# Tuning the density of B2SbAs (P3m1) through the biaxial strain in the (0001) plane

Aim: find the biaxial strain in the (0001) plane at which B2SbAs (P3m1) has a density of 5.69 g/cm³, within 0.01 g/cm³, using PBE in VASP. We can run at -2.4, -1.6, -0.8 and 0 % only.

The search starts at 0 %, which gives 5.60 g/cm³. Stretching a crystal usually lowers its density. With the current value too low, the next setting is −0.8 %, which yields 5.69 g/cm³. This meets the target of 5.69 g/cm³ within tolerance, and no further runs are needed.